**Which biaxial strain in the (001) plane brings the mean nearest-neighbour distance of HfC (rock salt) to a set value?**

At which biaxial strain in the (001) plane does the mean nearest-neighbour distance of HfC (rock salt) reach 2.3038 Å, within 0.0030 Å? You answer this with PBE calculations in GPAW. Only the settings -3, -2, -1 and 0 % are available for runs.

A first calculation at 0 % gives 2.3285 Å. The current value is too high. From physics we know that stretching a crystal usually moves its atoms apart, so -1 % is the sensible next choice. It yields 2.3052 Å. The value is within the tolerance, and the search ends after two runs.